### Finding the thickness of a film with (010) faces that gives WMoSi4 (Cmmm) a target density of states near the Fermi level

I look for the thickness of a film with (010) faces at which the density of states near the Fermi level of WMoSi4 (Cmmm) comes to 1.10 states/eV per atom, within 0.04 states/eV per atom, using PBE in SIESTA. The crystal structures had been relaxed with PBEsol before these calculations. Runs were possible only at 3.9, 7.8, 11.7 and 15.6 Å, so the answer is limited to these settings.

My first run is at 11.7 Å and yields 0.37 states/eV per atom. This is below the target, and one run does not show which way to move. A second run at 7.8 Å gives 0.47 states/eV per atom.

The last step went the right way but not far enough, so I go on to 3.9 Å. It gives 1.09 states/eV per atom. This result is within the tolerance, which ends the search after three runs.